A crystal with an elastic constant C33 of 40 GPa, within a tolerance of 1 GPa, is sought among 13 crystals that contain tellurium. Calculations are performed one crystal at a time, with rVV10 in the unnamed plane-wave code. The following values of volume per atom were taken from earlier calculations on the candidates.

| candidate | structure | volume per atom (Å³) |
|---|---|---|
| Ga2GeBi2Te7 | P-3m1 | 31.67 |
| W4Te5S3 | P3m1 | 23.21 |
| Sc2SnTe4 | R-3m | 31.71 |
| Sc2TeSe2 | R3m | 26.34 |
| TaMoTe2S2 | P3m1 | 23.02 |
| AlSnTe3 | P-31m | 33.29 |
| SiBiTe3 | R-3 | 34.32 |
| Al4TeSeS2 | P3m1 | 25.39 |
| GeBi3SbTe7 | P3m1 | 34.34 |
| Zr3Te5Se | R3 | 30.63 |
| ZrTeSe | P6_3mc | 29.03 |
| NbWTe4 | P-6m2 | 27.37 |
| MoTeSe | P6_3mc | 23.78 |

Earlier results for crystals that contain tellurium show that those with a larger volume per atom mostly have a lower elastic constant C33. This is used to guide the choice of candidates.

The search begins with Sc2TeSe2, giving 50 GPa.

To bring the value down, the search moved to a larger volume per atom: Zr3Te5Se, with 30.63 Å³, gave 40 GPa.

The value falls within the tolerance, so the search was stopped at this crystal.